**The volume per atom of GeSb2Te4 (I-4m2) as a function of pressure**

The aim is to find the pressure at which the volume per atom of GeSb2Te4 (I-4m2) reaches 31.805 Å³, within 0.060 Å³. This is determined by a series of r2SCAN calculations in VASP 6.6.1. Calculations are available only at the following settings: 0, 0.5, 1, 1.5 and 2 GPa.

A first calculation is made at 0.5 GPa and returns 31.435 Å³.
The result up to this point is too low. Given that pressure lowers the volume per atom, the setting 0 GPa is examined next. It gives 31.782 Å³.
The result lies within the tolerance, so the search is concluded.